At which biaxial strain in the (001) plane does the band gap of AlInAs2 (P-4m2) reach 0.787 eV, within 0.006 eV? Calculations with revPBE in FLEUR MaX-R8.1 are used to answer this. For the structures themselves, a prior relaxation with PBEsol was used. Calculations are available at -2.4, -1.2, 0, +1.2 and +2.4 % and at no other settings.

The first run, at +1.2 %, gives 0.774 eV. This is too low. Since a single run does not show in which direction to move, a second run is made at +2.4 %. It gives 0.737 eV. The last step went the wrong way, so the next run is placed on the other side, at −1.2 %. It gives 0.830 eV. Fitting a straight line to the last two runs gives an estimate of about +0.5 % for the target. With 0 % as the nearest available setting, the result is 0.806 eV. The neighbouring settings 0 % and +1.2 % bracket the target of 0.787 eV, yet neither result lies within the tolerance. The closer of the two is +1.2 %, with 0.774 eV. A straight line between the two results reaches the target at about +0.7 %.

In the table below, the runs are listed once more, in the order in which they were performed.

| strain (%) | band gap (eV) |
|---|---|
| 1.2 | 0.774 |
| 2.4 | 0.737 |
| −1.2 | 0.830 |
| 0 | 0.806 |